**Tuning the band gap of Al3GaO6 (Pm) by share of Al replaced by In**

To see at which share of Al replaced by In Al3GaO6 (Pm) attains a band gap of 2.8 eV, within 0.2 eV, we run a sequence of calculations with PBEsol in VASP. The calculations are limited to a fixed set of settings, namely 0, 33.3, 66.7 and 100 %, and no values in between are available.

The first calculation is done at 100 %. It gives 0.8 eV. The first run used a setting at one end of the available range, and its value came out too low. Only settings on one side remain, so the next run uses 33.3 %. It gives 2.5 eV. The last step went the right way but not far enough, so we go on to 0 %. This gives 3.3 eV. No available setting meets the tolerance. The target of 2.8 eV lies between the results for the neighbouring settings 0 % and 33.3 %, yet both miss it by too much. The nearest is 33.3 %, with 2.5 eV, and linear interpolation places the target at roughly 21 %.